# Searching crystals of space group R3 for a chosen band gap

Which of 12 crystals of space group R3 had a band gap of 2.15 eV, within 0.10 eV? The band gap was calculated for one candidate at a time with r2SCAN in VASP 6.6.1.

Each candidate's mean atomic mass was already available and is listed below.

| candidate | mean atomic mass (u) |
|---|---|
| ZnCuSn2O6 | 46.23 |
| Ag3SBr | 87.11 |
| CsCdP3O6 | 39.48 |
| La2LuAlO6 | 57.58 |
| ScAlGa3InN6 | 40.00 |
| Al3Pd4Si | 66.84 |
| In6NiCu2Ag3Au3 | 119.28 |
| Nb3AlPtW3 | 131.54 |
| Pd4Se5S3 | 76.39 |
| Ag6SbPSe6 | 90.98 |
| MgCdWGeO6 | 48.92 |
| Zn2Ge2N3Cl3 | 42.44 |

Earlier results for crystals of space group R3 showed that those with a higher mean atomic mass mostly had a smaller band gap, and this guided the choice.

The search began with ZnCuSn2O6, which gave 0.00 eV. That was too low, so the next candidate had a lower mean atomic mass: CsCdP3O6, with 39.48 u. It gave 3.72 eV. A linear estimate from the last two results pointed to a mean atomic mass of roughly 42.33 u. The closest candidate left was Zn2Ge2N3Cl3 (42.44 u), which gave 1.65 eV. The result fell short, so a crystal with a lower mean atomic mass came next. ScAlGa3InN6, at 40.00 u, gave 2.21 eV. The match was close enough to 2.15 eV, and the search among the crystals ended with this one.